### Finding a crystal of the required elastic constant C44 among crystals of two elements

The question is which of 9 crystals of two elements has an elastic constant C44 of 226.62 GPa, to within 7.00 GPa. The elastic constant C44 is calculated for one candidate at a time with LDA in SIESTA.

The volume per atom of each candidate is known from earlier calculations:

| candidate | structure | volume per atom (Å³) |
|---|---|---|
| ZrS | WC type | 17.038 |
| Ge3C | P-4m2 | 16.771 |
| SiC | P6_3mc | 10.267 |
| CdPd | CsCl type | 16.015 |
| WS2 | CdI2 type | 16.719 |
| ZnO | zinc blende | 11.484 |
| BN | wurtzite | 5.816 |
| TaN | NiAs type | 10.234 |
| IrO2 | rutile | 10.293 |

The choice is steered by earlier results for crystals of two elements, in which volume per atom and elastic constant C44 mostly move in opposite directions, a larger volume per atom going with a lower elastic constant C44.

1. First up is WS2, which gives 27.25 GPa.
2. Too low. Moving to a smaller volume per atom, we try TaN (10.234 Å³), which gives 245.21 GPa.
3. On a straight line through the last two results, the target would lie at a volume per atom of roughly 10.787 Å³. Among the remaining candidates IrO2 comes closest, with 10.293 Å³. It gives 116.36 GPa.
4. Below target, hence a candidate with a smaller volume per atom: SiC, with 10.267 Å³, giving 163.57 GPa.

Stopping here. The target was 226.62 GPa, and the results together with the guiding rule put the volume per atom between 10.234 Å³ and 10.267 Å³. No candidate still to be tried falls within that window. The nearest we got was TaN's value of 245.21 GPa.